**WO3 (ReO3 type): biaxial strain in the (001) plane required for a given strain normal to the plane**

Problem: at which biaxial strain in the (001) plane does the strain normal to the plane of WO3 (ReO3 type) reach -0.07 %, within 0.01 %? Calculations with PET-OMAD-S in UPET answer this. Only the following settings are available for calculation: -1, -0.5, +0.5 and +1 %.

At -1 %, the first run yields 0.15 %. With the value too high, the next setting is chosen on the side indicated by physics: a crystal that is stretched in a plane usually gets thinner across it. This gives +0.5 %, with the result -0.07 %. The result lies within the tolerance, and the search stops here, after two runs.